The aim is to find, among 11 crystals of space group I-4 that contain oxygen, one with a band gap of 3.84 eV, to within 0.07 eV. The band gap is calculated with PBE in CP2K 2026.2, one candidate at a time. All structures were relaxed with r2SCAN before these calculations.

Listed below is the mean atomic mass of each candidate, known beforehand.

```
candidate,mean atomic mass (u)
Zr2NbAlO8,36
CaMgNi4O8,31
Zr2HfTiO8,45
WPb2TeO8,71
LuHf2TaO8,70
BaSrHfSnO6,62
YHf2TaO8,63
ScHf2TaO8,59
Sc2TaNbO8,41
ZrHfTiGeO8,43
LaHf2TaO8,67
```

Among crystals of space group I-4 that contain oxygen, a higher mean atomic mass has mostly gone with a larger band gap in earlier results. The choice follows this. Candidate one is Zr2NbAlO8: 2.98 eV. As the value is below the target, Zr2HfTiO8 is chosen next for its higher mean atomic mass of 45 u. It yields 3.43 eV. Too low, so the search moves to a higher mean atomic mass and takes ScHf2TaO8, with 59 u. The result is 3.80 eV. The search ends with this crystal, which meets the target after three runs.